## The volume per atom of MgPb2SeS2 (Imm2) as a function of biaxial strain in the (100) plane

Calculations with PBE in CP2K are used to answer one question: at which biaxial strain in the (100) plane does MgPb2SeS2 (Imm2) reach a volume per atom of 26.10 Å³, within 0.03 Å³? Not every setting can be computed. The runs are limited to 0, +0.5, +1 and +1.5 %.

A first calculation at 0 % gives 25.73 Å³.

Here the result is too low. Since stretching a crystal usually gives it more volume, we can tell where to look rather than guess. The next run uses +1 %, and it yields 26.08 Å³. That is close enough to 26.10 Å³, and we can stop here.